The question is which of 11 crystals of three elements has a band gap of 0.952 eV, within 0.200 eV. We calculate the band gap with B3PW91 in VASP 6.6.1, one candidate at a time. Before these calculations, the crystal structures had already been relaxed with r2SCAN. For each candidate the mean atomic mass is already available, as listed below.

```
candidate  structure  mean atomic mass (u)
LiScO2      I4_1/amd                 20.97
SiGe5N8         R-3m                 35.95
BaTiF6          R-3m                 37.40
LaTaO4        Cmc2_1                 63.98
AlIn4P5        I-4m2                 64.11
Ca2SeS        P4/mmm                 47.80
HgCdSe2           Cm                117.74
BaTiO3          Amm2                 46.64
Ca3PbF8        Pm-3m                 39.95
Ga4SbP3       P6_3mc                 61.70
Cs4SeS          R-3m                107.11
```

Among crystals of three elements, a higher mean atomic mass has mostly gone with a smaller band gap in earlier results, so we can use the mean atomic mass as a guide.

We start with LaTaO4, and its band gap comes out at 5.196 eV.

The value is above the target, so we move to Cs4SeS, with its higher mean atomic mass of 107.11 u. It gives 3.214 eV.

Since that's too high, we look for a higher mean atomic mass. For HgCdSe2 the mean atomic mass is 117.74 u, and the result is 0.907 eV.

Since the result is within the tolerance of the target value, this is the crystal we wanted.